Biaxial strain in the (110) plane as a handle on the density of WO3 (ReO3 type)

What we want is the biaxial strain in the (110) plane at which WO3 (ReO3 type) has a density of 7.00 g/cm³, give or take 0.01 g/cm³. To find it, we run LDA calculations in VASP 6.6.1. The runs available to us cover -0.8, 0, +0.8 and +1.6 %, and nothing in between.

Starting with 0 %, the result is 7.07 g/cm³. With the value too high, and given that stretching a crystal usually lowers its density, the next setting to try is +0.8 %. It gives 7.00 g/cm³. Close enough to 7.00 g/cm³, and the search ends after two runs.